## The maximum zone-centre phonon frequency without LO shift of crystals that contain magnesium and a search for a chosen value

In this part I wanted to find out which of 11 crystals that contain magnesium has a maximum zone-centre phonon frequency without LO shift of 866.90 cm⁻¹, within 20.00 cm⁻¹. I calculated the maximum zone-centre phonon frequency without LO shift for one candidate at a time with PBEsol in the unnamed plane-wave code. I started from earlier calculations of the bulk modulus, which I collected for all candidates in this table:

| candidate | structure | bulk modulus (GPa) |
|---|---|---|
| MgNiO3 | R-3 | 178 |
| BaMgAl3 | I-4m2 | 49 |
| Mg2InN | R-3m | 65 |
| MgAs2O6 | C2/m | 52 |
| MgScGe | P6_3/mmc | 75 |
| YMgGe | P6_3/mmc | 69 |
| MgGaInTe4 | I-4 | 28 |
| BaMgSO | Cmcm | 60 |
| MgTa2SiO8 | P2 | 206 |
| Mg2Zn5Te6S | R3m | 47 |
| Mg2ZnCdSe4 | P3m1 | 52 |

Among crystals that contain magnesium, a higher bulk modulus mostly goes with a higher maximum zone-centre phonon frequency without LO shift, according to earlier results. This helped me decide which candidate to try.

1. I started with MgNiO3, which gave 668.97 cm⁻¹.
2. This was too low, so I chose a crystal with a higher bulk modulus next: MgTa2SiO8, whose bulk modulus is 206 GPa. It gave 854.54 cm⁻¹.

This crystal matches the target of 866.90 cm⁻¹ within the tolerance, which ended my search.